### Locating a target ionisation energy among films that contain indium

Here the task is to find, among 14 films that contain indium, a crystal with an ionisation energy of 5.795 eV, within 0.060 eV. The ionisation energy is calculated in GPAW with HSE06@PBE, candidate by candidate. Relaxation of the crystal structures had been done with PBEsol before the present calculations. The band gap of every candidate is known from previous calculations and is collected in the following table.

| candidate | crystal structure | film | band gap (eV) |
|---|---|---|---|
| GaIn3As2P2(010) | Cm | 4.2 Å | 2.277 |
| Ga2InP3(11-20) | P3m1 | 5.9 Å | 1.117 |
| GaInAsP(010) | Pm | 6.1 Å | 1.090 |
| GaInN2(010) | Cm | 15.1 Å | 1.783 |
| AlIn2Sb3(100) | I-4m2 | 9.1 Å | 1.242 |
| GaInP2(11-20) | P3m1 | 8.0 Å | 2.334 |
| Al2GaInP4(11-20) | P3m1 | 7.8 Å | 2.549 |
| In5Sb3As2(110) | – | 12 Å, As at the surface | 0.873 |
| AlGaInN3(100) | P2_1 | 9.8 Å | 2.570 |
| GaInO3(10-10) | P6_3/mmc | 11.5 Å | 2.575 |
| In2SbAs(110) | – | 9 Å, As at the surface | 1.080 |
| Al3InAs4(010) | Cm | 6.1 Å | 0.916 |
| InBiS3(010) | P2_1/m | 7.7 Å | 2.488 |
| Al2GaIn2As5(010) | Cm | 4.1 Å | 2.323 |

Previous results for films that contain indium show band gap and ionisation energy rising mostly together, those with a larger band gap having a higher ionisation energy. This guides the selection. First, GaInO3(10-10) is calculated. Its ionisation energy comes out as 7.245 eV. The value exceeds the target, so the search moves to a smaller band gap, taking Al3InAs4(010) (0.916 eV). Its result is 5.631 eV. A straight line through the last two results puts the target at a band gap of about 1.085 eV. Among the crystals left, In2SbAs(110) comes nearest, with 1.080 eV, and it gives 4.964 eV. The rule of thumb fails for In2SbAs(110), whose result lies further from the target. Other things besides the band gap matter, and the search continues. To raise the value, a crystal with a larger band gap is needed. GaInN2(010), with 1.783 eV, gives 6.256 eV. This is too high, so a crystal with a smaller band gap comes next: Ga2InP3(11-20), with a band gap of 1.117 eV. It gives 5.764 eV. This crystal meets the target, and the search ends after five runs.